**Which of the copper vacancies has the wanted defect formation energy**

Aim: among 12 copper vacancies, find one with a defect formation energy of 1.08 eV, within 0.06 eV. Candidates are calculated one by one with SevenNet-0 in SevenNet 0.13.0. Earlier calculations give the outward shift of the neighbours of each candidate:

| candidate | crystal structure | defect | mean outward shift of neighbours (Å) |
|---|---|---|---|
| CuRh2S4 | spinel | Cu vacancy, cell of 27 atoms | 0.070 |
| CuBiSeO | P4/nmm | Cu vacancy, cell of 31 atoms | −0.040 |
| Cu2O | Cmme | Cu vacancy (site 1 of 2), +2.4% biaxial strain in the (110) plane, cell of 23 atoms | −0.138 |
| CuPtSn2 | P-6m2 | Cu vacancy, cell of 31 atoms | −0.084 |
| CuS | P6_3/mmc | Cu vacancy (3-fold site), cell of 35 atoms | −0.064 |
| Al4NiCuW2 | P4/mmm | Cu vacancy, cell of 31 atoms | −0.011 |
| La2CuAgSb4 | P-4m2 | Cu vacancy, cell of 31 atoms | −0.008 |
| AlInCu2O4 | R-3m | Cu vacancy, cell of 31 atoms | 0.063 |
| Al6CuPt | P4/mmm | Cu vacancy, cell of 31 atoms | −0.041 |
| NiCu | R-3m | Cu vacancy, cell of 31 atoms | −0.035 |
| Na6CuAuO4 | Cmmm | Cu vacancy, cell of 47 atoms | 0.267 |
| NiCu2 | Immm | Cu vacancy, cell of 26 atoms | −0.027 |

Since a larger outward shift of the neighbours has mostly meant a higher defect formation energy for copper vacancies in earlier results, the next candidate is picked by its outward shift of the neighbours. First candidate: the Cu vacancy in CuS, with a defect formation energy of 0.34 eV. The result is too low. Next comes the Cu vacancy in CuRh2S4, whose outward shift of the neighbours is larger (0.070 Å). It gives 0.61 eV. Since the result falls short of the target, the next candidate is chosen with a larger outward shift of the neighbours. This is the Cu vacancy in Na6CuAuO4, with an outward shift of the neighbours of 0.267 Å, and its calculation yields 1.96 eV. Search closed without a match. The results so far and the search rule place the wanted crystal at an outward shift of the neighbours between 0.070 Å and 0.267 Å, but none of the untried candidates falls in that range. The closest result was that of the Cu vacancy in CuRh2S4, at 0.61 eV.